To find the share of P replaced by As at which the density of InP (zinc blende) is 5.522 g/cm³, within 0.040 g/cm³, I ran a series of calculations with r2SCAN in VASP. I should add that I can only run the calculations at 0, 25, 50, 75 and 100 % and at nothing in between.

At 0 %, the first calculation came out at 4.703 g/cm³. Since the starting run sat at the extreme end of the range and its result was already too low, the search could only move the other way. I tried 50 % next and got 5.144 g/cm³. A linear estimate from the last two runs gives roughly 93 %, and since 100 % is the nearest available setting, I ran that and obtained 5.528 g/cm³. Since this lies within the tolerance, the search was complete after three runs.